The goal here is to find, among 12 crystals that contain gallium, one with a minimum direct gap of 1.53 eV, within 0.20 eV. Candidates were calculated one after another with mBJ in VASP. Structures were relaxed with PBEsol first, and the properties were then calculated on those fixed structures with a different method.

The table below gives the mean atomic mass of each candidate, which is known beforehand.

```
candidate   structure  mean atomic mass (u)
ZnGa6SiN8       P-42m                 38.99
Ga4SbAs3           Cm                 78.18
AlGa2InSb4         Cm                 96.04
AlGaIn2P4         R3m                 56.28
Sc2AlGaO6       P-6m2                 28.26
Mg2AlGa3O8       R-3m                 29.48
AlGa3AsP3         R3m                 50.50
AlGaSbP          Pmm2                 62.36
Ga2InN3            R3                 49.38
AlGaIn2Sb4      P-4m2                101.67
GaInCu2S4         I-4                 54.98
AlGaSbP          P3m1                 62.36
```

The choice is guided by earlier results for crystals that contain gallium. In these, crystals with a higher mean atomic mass mostly have a smaller minimum direct gap.

The first candidate is ZnGa6SiN8, whose minimum direct gap comes out at 2.70 eV. Above the target, so the search turns to a higher mean atomic mass. For GaInCu2S4, with a mean atomic mass of 54.98 u, the result is 1.09 eV. A straight-line estimate through the last two results lands at a mean atomic mass of about 50.61 u. Since AlGa3AsP3, at 50.50 u, is closest among the rest, it was run next and gave 2.34 eV. After three runs, the search stops without a match. Going by the results so far and the rule that guided the search, the crystal we want should have a mean atomic mass between 50.50 u and 54.98 u, but none of the candidates not yet computed falls in that range. The closest result came from GaInCu2S4, at 1.09 eV.